Setting the density of TiWO4 (Cmmm) by biaxial strain in the (001) plane

At what biaxial strain in the (001) plane does the density of TiWO4 (Cmmm) reach 7.75 g/cm³, within 0.01 g/cm³? We answer this with PET-OMAD-S calculations in UPET 0.3.1. We can carry out calculations at -1.5, -0.75, 0, +0.75 and +1.5 %, and at no other settings.

Starting at 0 %, we obtain 7.62 g/cm³.

Stretching a crystal usually lowers its density, as is well established. With the value too low, the search moves to -0.75 % and obtains 7.68 g/cm³.

From the last two runs, a linear estimate gives roughly -1.63 %. The run at -1.5 %, the closest available, yields 7.75 g/cm³.

That is within the tolerance of the target, so the search stops here.